## Choice of strain along [001] under uniaxial stress for a required transverse strain in Sn (diamond)

We need the strain along [001] under uniaxial stress that brings the transverse strain of Sn (diamond) to 0.28 %, within 0.05 %. Runs are made with PBE+D3(BJ) in CP2K. The calculations cover -1.6, -0.8, +0.8 and +1.6 %. No other settings are available.

Run 1 at +0.8 % gives -0.26 %. The last result was too low. The next step follows because a crystal that is stretched in one direction usually shrinks across it. It is -0.8 %, which gives 0.26 %. The result is close enough to 0.28 %. The search ends here, after two runs.